We want the biaxial strain in the (001) plane at which Ge11Sn5 (Pm) has a mean nearest-neighbour distance of 2.527 Å, give or take 0.001 Å. I used r2SCAN in VASP to find it. At the moment the only settings I can compute are -0.8, 0, +0.8 and +1.6 %.

The first run, at -0.8 %, gives 2.514 Å.

The current value is too low. The relevant fact here is that stretching a crystal usually moves its atoms apart. Following it, the next setting is +0.8 %. That run gives 2.527 Å. This one is within the tolerance. The search is finished.